At which biaxial strain in the (0001) plane does the volume per atom of B5As2P3 (R3m) reach 13.15 Å³, within 0.03 Å³? We answer this with MACE-MPA-0 calculations in MACE. The settings available for the runs are 0, +1, +2 and +3 %, and no others.

Run one is at +2 %. It gives 12.95 Å³. Because stretching a crystal usually gives it more volume and the current value is too low, the next setting to try is +3 %. This yields 13.15 Å³. This meets the target of 13.15 Å³ within the tolerance. The search is complete.